To see at which pressure Ti3SbO2 (P-3m1) attains a lattice parameter c of 9.319 Å, within 0.009 Å, we run a sequence of calculations with HSE06 in the unnamed code. We should keep in mind that runs can only be made at the following settings: 0, 3, 6, 9 and 12 GPa.

We begin at 0 GPa and obtain 9.377 Å.

The value so far is too high. Since pressure usually shortens the lattice parameters, the next setting should lie on the side this indicates, and so we take 3 GPa, which gives 9.321 Å.

The result is close enough to the target of 9.319 Å, and no further runs are needed.